Among 13 crystals of space group Pm, a crystal with a minimum direct gap of 1.32 eV, within 0.04 eV, is sought. Each minimum direct gap comes from an LDA calculation in GPAW 26.7.0, done one candidate after another. All calculations start from structures relaxed with r2SCAN+D3(BJ). The table lists the mean atomic mass of each candidate, which is already known.

```
candidate,mean atomic mass (u)
WMo3Se2S6,68.5
W3MoSeS7,79.2
Mo4Te6SeS,105.0
GaIn3Se3S,85.4
Sn2AsPCl2,69.0
Ga3SbTe4Se2,99.9
Hf2Se3S,104.3
HfPt3Se5S3,104.6
Mo2TeSe2S,84.9
Bi3SbTe6,151.4
WSeS,98.3
Ga3In5Se5S3,79.6
In4TeSeS2,91.2
```

The choice is guided by earlier results for crystals of space group Pm: those with a higher mean atomic mass mostly have a smaller minimum direct gap.

For the first candidate, Mo2TeSe2S, the result is 0.96 eV. Since the result is too low, Sn2AsPCl2 is chosen for its lower mean atomic mass (69.0 u). It gives 1.31 eV. This is within the tolerance of the target, so this crystal is the one sought.